A search among crystals that contain calcium for a chosen volume per atom

We looked for a crystal with a volume per atom of 18.757 Å³, within 0.400 Å³, among 12 crystals that contain calcium. Each candidate was calculated in turn with PET-OMat-S in UPET 0.3.1. For every candidate, the mean atomic mass had been known beforehand. The values are given below.

| candidate | mean atomic mass (u) |
|---|---|
| Ca3VSbO7 (I4mm) | 33.7 |
| CaZn2AsP (P3m1) | 55.3 |
| CaMgCo4S8 (F-43m) | 39.8 |
| CaRu4Sb12 (Im-3) | 112.1 |
| CaZrSi2Sn2 (Imm2) | 70.8 |
| CaMgH4 (I4_1md) | 11.4 |
| CaMgSO (R3m) | 28.1 |
| CaCuP (P6_3/mmc) | 44.9 |
| CaHoPd2 (Heusler) | 104.5 |
| CaBiCN (R3m) | 68.8 |
| CaHfAu10 (P6/mmm) | 182.4 |
| CaCoO3 (cubic perovskite) | 29.4 |

The selection was guided by earlier results for crystals that contain calcium, in which the volume per atom was mostly larger where the mean atomic mass was higher.

The search began with Ca3VSbO7, which gave 13.245 Å³.

Since the result was too low, the search moved to CaHoPd2, a crystal with a higher mean atomic mass of 104.5 u. Its value was 21.543 Å³.

By a linear estimate through the last two results, the target lay at a mean atomic mass of about 80.7 u. Of those not yet calculated, CaZrSi2Sn2, at 70.8 u, came closest. It gave 23.780 Å³.

Against expectation, the result for CaZrSi2Sn2 lay further from the target, showing that the mean atomic mass was not all that counted. Further candidates followed. As the value was above the target, CaMgCo4S8 was calculated next, having a lower mean atomic mass, 39.8 u. It gave 17.655 Å³.

A linear estimate from the last two results placed the target near a mean atomic mass of 45.4 u. The closest remaining candidate was CaCuP, with 44.9 u, which gave 18.503 Å³.

This crystal was therefore the one sought, and the search ended after five runs.